Goal: find, among 11 crystals of space group P4/mmm that contain oxygen, a crystal whose maximum zone-centre phonon frequency without LO shift is within 20.00 cm⁻¹ of 616.78 cm⁻¹. The maximum zone-centre phonon frequency without LO shift of each candidate is calculated separately with SevenNet-0 in SevenNet.

The table below lists the mean nearest-neighbour distance of every candidate, taken from earlier calculations.

```
candidate   mean nearest-neighbour distance (Å)
LaAl2FeO6                                  2.00
W3MoO12                                    1.93
ZrHf2Pb3O9                                 2.25
NbSnPb2O6                                  2.22
Sc2HfPbO6                                  2.15
BaSrCo2O6                                  2.12
Sr3Zr2HfO9                                 2.25
LuAlIn2O6                                  2.07
Ba2Nb3PbO9                                 2.23
LiTi2AlO6                                  2.05
Sr3HfTi2O9                                 2.14
```

Earlier results show a trend for crystals of space group P4/mmm that contain oxygen. Those whose mean nearest-neighbour distance is larger mostly have a lower maximum zone-centre phonon frequency without LO shift, and this guides the selection.

We start with Ba2Nb3PbO9: 499.61 cm⁻¹.

Too low. Next is Sc2HfPbO6, whose mean nearest-neighbour distance is smaller at 2.15 Å. Result: 848.88 cm⁻¹.

The last two results, on a straight line, place the target near a mean nearest-neighbour distance of 2.20 Å. We take NbSnPb2O6, the closest of the rest at 2.22 Å, and obtain 624.41 cm⁻¹.

This value matches the target of 616.78 cm⁻¹ within the tolerance, so the search ends with this crystal.